This study identifies, by calculation, the biaxial strain in the (0001) plane required for the birefringence of La2ScAlO6 (R-3) to equal -0.084 within 0.001. All runs use PBEsol as implemented in VASP. No settings other than -1.6, -0.8, 0, +0.8 and +1.6 % were included in the calculations.

The first calculation, at 0 %, gives -0.071.

With the result too high and only one point available, the trend cannot be inferred, so we also calculate at −0.8 %, obtaining -0.064.

From a linear estimate through the last two points, the target should lie at roughly +1.49 %. At +1.6 %, the closest available setting, we obtain -0.084.

The target of -0.084 is reached at +1.6 %, where the value is -0.084. In total, three runs were needed.